Target: a strain normal to the plane of -0.70 % (within 0.10 %) for GeO2 (P3_121). The biaxial strain in the (0001) plane is varied and each setting is calculated with r2SCAN+D3(BJ) in the unnamed plane-wave code. The entries for this crystal cover -3, -1.5, +1.5 and +3 % and no other settings.

The first run, at -1.5 %, gives 0.67 %.

So far the value is too high. It is known that a crystal that is stretched in a plane usually gets thinner across it. Accordingly +1.5 % is tried next and yields -0.67 %.

The result lies within the tolerance, and the search stops here.